Among crystals that contain silicon, a crystal with the right mean nearest-neighbour distance

The task is to pick out, among 9 crystals that contain silicon, one with a mean nearest-neighbour distance of 1.768 Å, within 0.030 Å. Each candidate is calculated in turn with SevenNet-l3i5 in SevenNet.

Each candidate comes with a known mean atomic mass, collected in the table below.

```
candidate   structure  mean atomic mass (u)
Si12SnPbC2        R3m                 42.93
SrAuSi3          I4mm                 73.77
ZrHfTi2Si4         Pm                 59.72
Nb2SiN3         P-3m1                 42.65
Si3Ge            P3m1                 39.22
Si3N4           I-43d                 20.04
SiSn3O8            C2                 42.68
Ni4Si3Ge           R3                 48.96
Zr2Si          I4/mcm                 70.18
```

For crystals that contain silicon, previous calculations show that those with a higher mean atomic mass usually also have a larger mean nearest-neighbour distance, and the search makes use of this trend.

The search starts with SrAuSi3, which gives 2.672 Å. Since the value is above the target, the search moves to a crystal with a lower mean atomic mass, namely Si3Ge (39.22 u), which gives 2.386 Å. The value lies above the target. A lower mean atomic mass is needed, and Si3N4, with 20.04 u, gives 1.756 Å. The result sits close enough to the target to settle the matter, and the search ends with this crystal after three runs.